We search 11 films with (110) faces that contain copper for a maximum atomic spin moment of 3.5 μB within 0.1 μB, calculating each candidate separately with PBE in GPAW. The table below shows the density of states near the Fermi level of each candidate, as found in earlier calculations.

```
candidate       crystal structure                    film  DOS within 0.2 eV of the Fermi level (states/eV per atom)
FeCu3(110)                 P4/mmm                   5.4 Å                                                        0.8
NiCu(110)               CsCl type                  10.0 Å                                                        1.4
ZrTiCu2(110)               P4/mmm                   8.9 Å                                                        1.2
Fe2NiCu(110)               P4/mmm                   7.1 Å                                                        0.8
AlCoCu(110)          half-Heusler                   3.9 Å                                                        1.0
CoNiCu(110)                  I4mm                   8.8 Å                                                        1.0
NiCuRu(110)                  I4mm                   7.3 Å                                                        1.3
MnZn2Cu(110)               P4/mmm                   5.8 Å                                                        0.6
Fe3Ni5Cu2(110)                  –  9 Å, Cu at the surface                                                        0.8
Fe2CoCu(110)                 Pmmm                   4.2 Å                                                        1.2
Co2Cu(110)                 I4/mmm                   3.6 Å                                                        1.3
```

Among films with (110) faces that contain copper, a higher density of states near the Fermi level mostly goes with a smaller maximum atomic spin moment, according to earlier results. The search uses this to pick candidates. ZrTiCu2(110) comes first and gives a maximum atomic spin moment of 0.2 μB. Since the value is too low, we move to a lower density of states near the Fermi level and calculate MnZn2Cu(110) (0.6 states/eV per atom), which yields 3.4 μB. That matches the target of 3.5 μB within the tolerance, and the search ends after two runs.